# Picking out a crystal of wanted defect formation energy from oxygen vacancies in crystals that contain oxygen

We search 8 oxygen vacancies in crystals that contain oxygen for one with a defect formation energy of 3.652 eV, within 0.090 eV, computing candidates one by one with PBE in Quantum ESPRESSO. From earlier calculations, the maximum shift of a host atom of every candidate is already known:

| candidate | crystal structure | defect | max. shift of a host atom (Å) |
|---|---|---|---|
| ZnBeO2 | I-42d | O vacancy, cell of 31 atoms | 0.329 |
| GeSn3O8 | Cmmm | O vacancy (site 1 of 3), cell of 23 atoms | 0.416 |
| NbVMo2O10 | P4mm | O vacancy (next to 1 V), cell of 27 atoms | 0.816 |
| ZrTi2Pb3O9 | Cmm2 | O vacancy (next to 2 Ti), cell of 29 atoms | 0.259 |
| HfSiO4 | I-4m2 | O vacancy, +1% biaxial strain in the (001) plane, cell of 23 atoms | 0.321 |
| Hf2SiGeO8 | I-4 | O vacancy (next to 1 Si), cell of 23 atoms | 0.206 |
| Al2GaInO6 | P-3m1 | O vacancy (next to 3 Al), cell of 29 atoms | 0.063 |
| ZrHfGe2O8 | I-4 | O vacancy (site 1 of 2), cell of 23 atoms | 0.321 |

The choice is guided by earlier results for oxygen vacancies in crystals that contain oxygen: where the maximum shift of a host atom is larger, the defect formation energy is mostly lower. The first candidate is the O vacancy in ZnBeO2, with a defect formation energy of 4.543 eV. Above target, so we choose a larger maximum shift of a host atom. The O vacancy in GeSn3O8 (0.416 Å) gives 3.658 eV. This crystal is the one sought, so the search ends after two runs.